Here we search 8 crystals that contain selenium for one with an effective hole mass of 0.280 mₑ, with a tolerance of 0.009 mₑ. Each step is an RPBE+D3 calculation in GPAW for a single candidate. The structures used here were relaxed beforehand with PBE+D3(BJ), another method. Before we start, it helps to look at the band gap of each candidate, which is known from earlier calculations.

```json
[
  {"candidate": "Al8Se5S3", "structure": "P3m1", "band gap (eV)": 1.3},
  {"candidate": "GaInSe2", "structure": "C2/m", "band gap (eV)": 0.7},
  {"candidate": "Ga2In2TeSe3", "structure": "P3m1", "band gap (eV)": 0.3},
  {"candidate": "Sb2Se3", "structure": "Pnma", "band gap (eV)": 0.8},
  {"candidate": "Ga8SeS7", "structure": "P3m1", "band gap (eV)": 1.6},
  {"candidate": "In4Se3S", "structure": "Pmn2_1", "band gap (eV)": 0.6},
  {"candidate": "Ga4In4Se5S3", "structure": "P3m1", "band gap (eV)": 0.7},
  {"candidate": "Ga8Se5S3", "structure": "P3m1", "band gap (eV)": 1.2}
]
```

A useful pattern from earlier results: among crystals that contain selenium, a larger band gap mostly comes with a larger effective hole mass. We will use this as a guide. The first candidate is Sb2Se3, and its effective hole mass comes out as 0.416 mₑ. Too high. The next candidate should have a smaller band gap, so we take In4Se3S, at 0.6 eV, and get 0.192 mₑ. We are below the target, so we go to GaInSe2, whose band gap of 0.7 eV is larger. This gives 0.274 mₑ. We are now close enough to the target of 0.280 mₑ, and this crystal is the one we wanted.